We sought the pressure at which the volume per atom of BaSi2 (P6/mmm) reaches 23.4 Å³, within 0.1 Å³. The volume per atom was calculated with PBEsol in the unnamed plane-wave code. Only 0, 0.5, 1, 1.5 and 2 GPa are available as settings for the runs.

We started at 0 GPa. This gives 24.1 Å³. The current result is too high. Because pressure lowers the volume per atom, the search moved to 1 GPa, which gave 23.7 Å³. The value moved toward the target but did not reach it. The next run, at 1.5 GPa, gives 23.6 Å³. A straight line through the last two runs reaches the target at about 2.50 GPa. The nearest available setting is 2 GPa, which gives 23.4 Å³. This meets the target within the tolerance. The search required four runs.

The following table gives every run, in the order in which it was carried out.

| pressure (GPa) | volume per atom (Å³) |
|---|---|
| 0 | 24.1 |
| 1 | 23.7 |
| 1.5 | 23.6 |
| 2 | 23.4 |